To find which of 12 crystals of three elements reaches a maximum zone-centre phonon frequency without LO shift of 467 cm⁻¹ to within 20 cm⁻¹, candidates were calculated in turn using PET-OMat-S as implemented in UPET.

Earlier calculations give the mean nearest-neighbour distance for each candidate, as shown below.

| candidate | structure | mean nearest-neighbour distance (Å) |
|---|---|---|
| Co5PtSi3 | Amm2 | 2.27 |
| TiNi2Cu | R3m | 2.53 |
| Mg2CdSe3 | P-3m1 | 2.78 |
| Ti3CdN | Pm-3m | 2.27 |
| Ta6AlNi | Pm-3 | 2.63 |
| Ga7SbAs6 | I-4m2 | 2.51 |
| FeCoPt2 | F-43m | 2.64 |
| CdGeN2 | P3m1 | 1.94 |
| MnGeO3 | R3c | 1.94 |
| Al2B3As5 | R3m | 2.18 |
| ZnCuS2 | P3m1 | 2.30 |
| Fe2Ni2Pt | I4mm | 2.53 |

Earlier results for crystals of three elements show that those with a larger mean nearest-neighbour distance mostly have a lower maximum zone-centre phonon frequency without LO shift, and this trend guided the choice.

The initial candidate, Ta6AlNi, has a calculated maximum zone-centre phonon frequency without LO shift of 302 cm⁻¹. The result lies below the target, and the search moves to a smaller mean nearest-neighbour distance. For Ga7SbAs6 (2.51 Å) the calculation yields 261 cm⁻¹. Against the general tendency, Ga7SbAs6 lies further from the target, indicating that other factors besides the mean nearest-neighbour distance play a part. Since the value falls short of the target, the next candidate is Co5PtSi3, whose mean nearest-neighbour distance is smaller at 2.27 Å. Its result is 466 cm⁻¹. Its result meets the target of 467 cm⁻¹ within the tolerance, which identifies it as the crystal sought.